The biaxial strain in the (001) plane is varied until the density of Ga8SbAs6P (Pmm2) comes to 5.12 g/cm³, within 0.01 g/cm³. The runs use PBEsol in VASP. A run can be set up at -2, -1, 0, +1 and +2 %, but not at any other setting.

At 0 %, the first value is 5.23 g/cm³.

So far the result is too high. It is known that stretching a crystal usually lowers its density. This points to +1 % as the next setting, which gives 5.18 g/cm³.

Drawing a straight line through the last two results puts the target near +2.2 %. The next run is at +2 %, the nearest setting available, and gives 5.12 g/cm³.

That meets the target within the tolerance, so the search finishes with three runs.